The task: find one of 9 crystals that contain europium whose maximum atomic spin moment is 6.76 μB, within 0.01 μB. We calculate candidates one by one with PBE+U in VASP. Earlier calculations give the volume per atom of each candidate. The table lists them.

| candidate | structure | volume per atom (Å³) |
|---|---|---|
| Eu3VB7 | Cmcm | 12.84 |
| Eu2SiO4 | P2_1/c | 14.50 |
| Eu4LuMg24 | I-43m | 26.13 |
| EuAg2O2 | I4_1/amd | 17.28 |
| EuAg4C4 | P4_2/n | 17.36 |
| Eu3Zn5Fe | R-3 | 22.67 |
| Na5EuNbAs4 | Cc | 27.22 |
| EuZn12Co | Fm-3c | 16.18 |
| Eu2Mn12Co5 | R-3m | 13.73 |

The choice follows a trend from earlier results for crystals that contain europium: a larger volume per atom mostly comes with a larger maximum atomic spin moment.

The search begins with Eu2Mn12Co5, at a maximum atomic spin moment of 6.66 μB.

The value falls short. We choose Eu4LuMg24, whose volume per atom of 26.13 Å³ is larger. The calculation yields 6.79 μB.

Fit a straight line to the last two results. The target sits at a volume per atom of about 23.27 Å³. Eu3Zn5Fe, with 22.67 Å³, is the best match left and yields 6.79 μB.

Above the target. Next comes EuAg4C4, with a smaller volume per atom of 17.36 Å³. It gives 6.74 μB.

Compare the remaining candidates with the range from 17.36 Å³ to 22.67 Å³. The results so far and the search rule put the wanted volume per atom inside this range. No untried candidate lies inside it. The search therefore ends without a result. Of the crystals computed, EuAg4C4 gives the closest value, 6.74 μB.